### Target elastic constant C44: candidates from crystals that contain sulfur

We are looking for a crystal with an elastic constant C44 of 17 GPa, give or take 1 GPa, among 16 crystals that contain sulfur. Each candidate is calculated in turn with LDA, using the unnamed plane-wave code. Values of volume per atom already calculated for the candidates:

```
candidate,structure,volume per atom (Å³)
GeS,rock salt,18.549
TaPbS2,P6_3/mmc,20.763
ScAlGa2S6,R3,18.028
TiSnS4,I-4,23.616
Cs2RbTaS8,I-42m,26.518
GaInSeS,R3m,24.039
Zn6TeSe3S2,P3m1,21.404
SrNbSbS6,P312,24.064
NbPbS2,P6_3/mmc,20.852
InMo3S3,P6_3/m,18.456
Hg6TeSe3S2,P3m1,27.582
YNbSiGeS8,I-4m2,20.970
LiBiSO,P4/nmm,15.567
Hg3TeS2,I4/mmm,22.123
Cd6TeSe3S2,P3m1,26.886
Mg6TeSe3S2,P3m1,25.133
```

As a guide: in earlier results for crystals that contain sulfur, a larger volume per atom usually came with a lower elastic constant C44.

The first candidate is GaInSeS, and its elastic constant C44 comes out as 12 GPa. Below target, hence a candidate with a smaller volume per atom: Hg3TeS2, with 22.123 Å³, giving 20 GPa. By a linear estimate the target sits at a volume per atom of about 22.841 Å³, so the next candidate is TiSnS4, with 23.616 Å³, the nearest of those left. Result: 17 GPa. That is the one. Three runs in all.